# Picking one of the crystals of space group F-43m by its density

Goal: find, among 14 crystals of space group F-43m, one with a density of 5.05 g/cm³ (±0.20 g/cm³). Each candidate is calculated in turn with PBE in VASP 6.6.1. Known mean atomic mass of each candidate:

\begin{tabular}{lr}
\hline
candidate & mean atomic mass (u) \\
\hline
GaIr4Ru & 156.61 \\
TiB2 & 23.16 \\
TaAlO3 & 51.19 \\
TaBr5 & 96.75 \\
Al5N & 24.82 \\
SiSn4 & 100.58 \\
In2As & 101.52 \\
YTl4P & 156.23 \\
Ge5S & 65.87 \\
Ga2P & 56.81 \\
WTe4 & 138.85 \\
MoH2 & 32.66 \\
Ge6N & 64.26 \\
NdS5 & 50.76 \\
\hline
\end{tabular}

For crystals of space group F-43m, previous calculations show mean atomic mass and density mostly rising together: a higher mean atomic mass, a higher density. The choice follows from that. I started with YTl4P. Its density comes out as 9.15 g/cm³. Above the target. A lower mean atomic mass is tried with In2As (101.52 u), which gives 5.83 g/cm³. Joining the last two results by a straight line, the target falls at a mean atomic mass of about 88.67 u. Next is TaBr5, at 96.75 u: 3.11 g/cm³. Fell short. Next, SiSn4, whose mean atomic mass is higher at 100.58 u, gives 5.10 g/cm³. So this one matches 5.05 g/cm³, and the search ends here.